Screening crystals of four elements for a given transverse speed of sound

We now ask which of 12 crystals of four elements has a transverse speed of sound of 3.31 km/s, within 0.05 km/s. The transverse speed of sound is calculated with MACE-MPA-0 in MACE 0.3.16, one candidate at a time. For every candidate the mean atomic mass is known in advance, as listed below.

\begin{tabular}{lrr}
\hline
candidate & structure & mean atomic mass (u) \\
\hline
La5YTa2O14 & C2/m & 62.2 \\
Hf2NbVO8 & C222 & 52.4 \\
TiTaCu2Ag & I4mm & 92.8 \\
CoNiRuSi6 & P3m1 & 43.0 \\
Li4TaNb3O12 & R3 & 34.0 \\
TaNb3Ga4O16 & C2 & 41.4 \\
CaLi4HgSn2 & R-3m & 63.2 \\
MgZn2CuO4 & Pm & 35.3 \\
ScAl4Ga3N8 & Cm & 29.6 \\
Ni3PtSi4Ge4 & I4/mmm & 64.5 \\
Ga2In3AsN4 & R3m & 61.5 \\
Hf2SnPb3O9 & P3m1 & 82.8 \\
\hline
\end{tabular}

In earlier results for crystals of four elements, crystals whose mean atomic mass is higher mostly have a transverse speed of sound that is lower. This gives us a reasonable order in which to try the candidates.

The first candidate is La5YTa2O14, and its transverse speed of sound comes out as 3.09 km/s. That lies below the target, so we look for a lower mean atomic mass. The choice is Ga2In3AsN4, whose mean atomic mass is 61.5 u, and the result is 2.58 km/s. This result for Ga2In3AsN4 lies further from the target, which the rule of thumb did not predict. So the mean atomic mass is only part of the picture, and we carry on. We are below the target, and a crystal with a lower mean atomic mass comes next: CoNiRuSi6, at 43.0 u. Its result is 2.55 km/s. The calculation for CoNiRuSi6 moved away from the target. This shows that the mean atomic mass is not the only thing that counts, and we continue. We are below the target, and a crystal with a lower mean atomic mass comes next: ScAl4Ga3N8, at 29.6 u. Its result is 4.67 km/s. From a linear estimate based on the last two runs, the target should lie at a mean atomic mass near 38.2 u. The closest candidate left is MgZn2CuO4, with 35.3 u. Its result is 2.60 km/s. A linear estimate gives a mean atomic mass of about 33.3 u. Among the remaining candidates, Li4TaNb3O12 comes closest at 34.0 u. It gives 3.33 km/s. Since this falls within the tolerance, this crystal is the answer, found after six runs.